**Crystals that contain tungsten: screening by minimum direct gap**

Candidates are 10 crystals that contain tungsten. Want minimum direct gap at 1.144 eV, within 0.030 eV. LDA in Quantum ESPRESSO, one at a time. Relaxation was done separately, with r2SCAN+rVV10.

Each candidate's mean atomic mass is already available. Here it is.

| candidate | mean atomic mass (u) |
|---|---|
| WS2 (P6_3/mmc) | 82.65 |
| WS2 (R3m) | 82.65 |
| W3Te5S (Cm) | 135.73 |
| W3Te5O (Cm) | 133.95 |
| W2MoTe6 (P3m1) | 136.58 |
| WMo3S8 (Imm2) | 60.68 |
| W3MoTe8 (Imm2) | 139.02 |
| WMo3Se8 (Pmm2) | 91.95 |
| W3Te5Se (Cm) | 140.94 |
| WTe2 (P6_3/mmc) | 146.35 |

We pick using a trend seen before in crystals that contain tungsten. Those with a higher mean atomic mass mostly have a smaller minimum direct gap. The trend is not assumed beyond crystals that contain tungsten.

WMo3S8 first. Result: 1.535 eV.

The value is too high. With a higher mean atomic mass of 91.95 u, WMo3Se8 is next and gives 1.154 eV.

This is the one. We stop here.